Sought: a crystal among 13 crystals of space group P3m1 with a maximum zone-centre phonon frequency without LO shift of 179.7 cm⁻¹, to within 20.0 cm⁻¹. Calculations use PET-OMat-S in UPET 0.3.1, one candidate after another.

The table gives the mean atomic mass, already known, for every candidate.

```
candidate	mean atomic mass (u)
Ga3AsP2	58
Ti3Al2Mo3C4	44
CdZnS2	60
Mn3Cu2PtSb3	95
Ti3Cu5Mo2	65
Al2GaN3	28
GaB2Sb2As	68
Ta2NbMoP4	84
TaGe2B	84
Y3Al2GaN6	40
CoNiPt	104
Al2In4P3N3	54
Ta2CrRuN4	71
```

Within crystals of space group P3m1, mean atomic mass and maximum zone-centre phonon frequency without LO shift mostly move in opposite directions in earlier results, with a higher mean atomic mass giving a lower maximum zone-centre phonon frequency without LO shift. This guides which candidate comes next. First up is Ta2CrRuN4, with a result of 702.5 cm⁻¹. The result is too high. Next is Mn3Cu2PtSb3, whose mean atomic mass is higher at 95 u, and it gives 193.1 cm⁻¹. This crystal is the one that was looked for, so the search ends here.